# Selecting from films that contain silicon by their work functions

The task is to find, among 12 films that contain silicon, one whose work function is 4.42 eV within 0.07 eV. Candidates are calculated one by one with PBEsol, using Quantum ESPRESSO.

The table that follows lists the mean nearest-neighbour distance of each candidate, taken from earlier calculations.

| candidate | crystal structure | film | mean nearest-neighbour distance (Å) |
|---|---|---|---|
| BaSrSi4(100) | I-4m2 | 9.0 Å | 2.6122 |
| VWMoSi6(100) | Fmm2 | 9.0 Å | 2.5209 |
| CaAl2Si2(11-20) | P-3m1 | 6.2 Å | 2.5739 |
| Ba2Ca3Si5(001) | – | 10 Å, Ba at the surface | 2.7314 |
| MnSi(001) | P2_13 | 4.5 Å | 2.3351 |
| NiSi(100) | Pnma | 5.1 Å | 2.2620 |
| PdPtSiGe(010) | P2_1/m | 3.6 Å | 2.4035 |
| HfCoNiSi2(100) | I-4m2 | 3.7 Å | 2.2394 |
| Si4C(11-20) | R3m | 5.2 Å | 2.0804 |
| NiPtSi2(010) | Pmc2_1 | 17.4 Å | 2.3158 |
| Si6SnC(11-20) | R3m | 7.5 Å | 2.1156 |
| NiRuSi2(100) | P2_1 | 9.1 Å | 2.3331 |

In the search that follows, one guide is the trend seen earlier for films that contain silicon: where the mean nearest-neighbour distance is larger, the work function is mostly smaller.

Calculated first, NiRuSi2(100) has a work function of 4.56 eV. The result lies above the target. The next candidate therefore has a larger mean nearest-neighbour distance, namely MnSi(001) at 2.3351 Å, and gives 4.49 eV. With this result inside the tolerance, the search among the crystals stops here.